The target is a volume per atom of 10.972 Å³ for Ga2O3 (C2/m), with a tolerance of 0.060 Å³. We vary the share of Ga replaced by Al and compute each setting with MACE-MPA-0 in MACE. We restrict the calculations to the settings 0, 25, 50, 75 and 100 %, since the setup admits no others.

Starting at 25 %, we find 10.538 Å³. This is too low, and one run does not show which way to go, so we make a second run at 75 %. It gives 10.026 Å³.

We turn back and try 0 % instead. The result is 10.930 Å³. With this result inside the tolerance around the target of 10.972 Å³, the search concludes after three runs.

The following table records each run in the sequence in which it takes place.

```json
[
  {"share replaced (%)": 25, "volume per atom (Å³)": 10.538},
  {"share replaced (%)": 75, "volume per atom (Å³)": 10.026},
  {"share replaced (%)": 0, "volume per atom (Å³)": 10.930}
]
```